At which share of Hg replaced by Zn does the volume per atom of Cd3Hg2Te4Se (I-4m2) come to 31.95 Å³, within 0.10 Å³? We settle this by calculations with r2SCAN in VASP. Calculations are available only at the following settings: 0, 25, 50, 75 and 100 %.

Starting at 50 %, the result is 32.56 Å³. Being above the target, this result calls for a second run to find the trend. At 0 % we obtain 34.03 Å³. The last two runs, joined by a straight line, suggest about 71 %. We therefore try 75 %, the nearest available setting, which gives 31.88 Å³. This is close enough to 31.95 Å³ to end the search, which took three runs in total.